This page records a search among 16 crystals of four elements for a formation energy of -0.866 eV/atom (tolerance 0.050 eV/atom). Calculations were done one by one with PBE+D3(BJ) in VASP. Earlier calculations already give the volume per atom for all candidates. Here they are:

| candidate | structure | volume per atom (Å³) |
|---|---|---|
| ZrW3Se2S6 | Imm2 | 18.9 |
| Ga8Te2Se5S | Pm | 25.7 |
| Ta3NbSe4S4 | P3m1 | 20.1 |
| CdHgPF | P-6m2 | 21.4 |
| W3MoSe7S | P3m1 | 19.5 |
| NbAlAs2Br2 | Pm | 23.7 |
| Bi5AsTe5Se4 | P3m1 | 29.9 |
| NbInP2Br2 | P2/m | 24.3 |
| AlB5PN5 | Cm | 11.9 |
| Zn2GeSnS6 | R3 | 19.0 |
| W2Mo2Se3S5 | Cm | 18.3 |
| TaSnSe2S2 | Pm | 23.1 |
| TaMo2SbO11 | R3m | 15.6 |
| TaReTeSe3 | P3m1 | 21.6 |
| Hf2TiSe3S3 | P3m1 | 21.7 |
| Y2C2IBr | Cm | 22.6 |

In earlier results for crystals of four elements, the formation energy is mostly higher when the volume per atom is larger. This trend guides the choice. The search starts at TaSnSe2S2, whose formation energy is -0.658 eV/atom. That is too high, so next is a crystal with a smaller volume per atom: CdHgPF, with 21.4 Å³. It gives -0.631 eV/atom. For CdHgPF the value went the wrong way despite its volume per atom. The rule of thumb does not hold every time, and I carried on. To bring the value down I chose W3MoSe7S, with a smaller volume per atom (19.5 Å³). It gives -0.630 eV/atom. The result for W3MoSe7S moved away from the target, against the rule of thumb, so volume per atom is not all that counts. I continued the search. Since the result is above the target, I picked W2Mo2Se3S5, with a smaller volume per atom of 18.3 Å³. Its result is -0.842 eV/atom. That is close enough to -0.866 eV/atom, so the search ends with this crystal.